Our task is to find the biaxial strain in the (001) plane for which the band gap of NbTl3Se2S2 (Fmm2) comes to 1.199 eV, allowing a deviation of 0.020 eV. The calculations are done with PBEsol in VASP. The calculations can only be run at the following settings: -3.6, -2.4, -1.2 and 0 %.

To start, we try 0 %, which gives 1.524 eV. We started at the edge of the range of settings. That result was too high, which left only the settings on one side as candidates. Of these, -1.2 % came next, with a result of 1.447 eV. We moved in the right direction but stopped short of the target. Going on to -3.6 % gives 1.212 eV. That is close enough to the target of 1.199 eV, and no further runs were needed. In total the search took three runs.